## Tuning the volume per atom of VWC2 (Pmm2) by biaxial strain in the (001) plane

At which biaxial strain in the (001) plane does VWC2 (Pmm2) reach a volume per atom of 10.069 Å³, within 0.020 Å³? We determine this by MACE-MPA-0 calculations with MACE 0.3.16. The runs can only be carried out at the following settings: 0, +1, +2 and +3 %.

We start at 0 % and obtain 9.836 Å³. Known from physics: stretching a crystal usually gives it more volume. With the current value too low, the search moves to +2 % and obtains 10.080 Å³.

The search ends at +2 %: the value 10.080 Å³ meets the target of 10.069 Å³, after two runs. For reference, interpolation between the runs gives about +1.91 % for exactly 10.069 Å³.